Among 12 films with (11-20) faces, I looked for one with an electron affinity of 3.668 eV, within 0.100 eV, calculating the electron affinity with HSE06 in VASP for one candidate at a time. The calculations used crystal structures that had previously been relaxed with PBE. As a starting point, here are the band gaps of the candidates from earlier calculations.

\begin{tabular}{lrrr}
\hline
candidate & crystal structure & film & band gap (eV) \\
\hline
AlIn2P3(11-20) & P3m1 & 8.2 Å & 2.145 \\
AlInAsP(11-20) & R3m & 10.3 Å & 1.516 \\
Si(11-20) & R-3 & 16.5 Å, H-capped & 0.821 \\
Li2Ga2Se3S(11-20) & – & 8 Å, S at the surface & 2.362 \\
AlInCdO4(11-20) & R3m & 8.4 Å & 2.506 \\
GeSn2Te2Se(11-20) & P3m1 & 6.5 Å & 0.914 \\
AlInP2(11-20) & R3m & 4.0 Å & 2.811 \\
LaCuSO(11-20) & P-6m2 & 4.0 Å & 3.236 \\
Al4SbAsP2(11-20) & R3m & 4.1 Å & 2.627 \\
Cd2SeS(11-20) & P3m1 & 4.3 Å & 3.173 \\
AlGaCu2O4(11-20) & P-3m1 & 7.4 Å & 2.295 \\
LuF3(11-20) & P-3m1 & 7.7 Å & 8.746 \\
\hline
\end{tabular}

In earlier results for films with (11-20) faces, the band gaps and electron affinities mostly move in opposite directions, a larger band gap going with a smaller electron affinity. I used this when choosing among the candidates.

For AlInAsP(11-20), the first candidate, the result was 4.049 eV. That is too high, so I took a crystal with a larger band gap next: AlGaCu2O4(11-20), with a band gap of 2.295 eV. It gave 3.357 eV. On a straight line through the two latest results, the target corresponds to a band gap of about 1.945 eV. Among the remaining crystals, AlIn2P3(11-20) is closest at 2.145 eV. It gave 3.725 eV. This is the crystal sought. The search took three runs in total.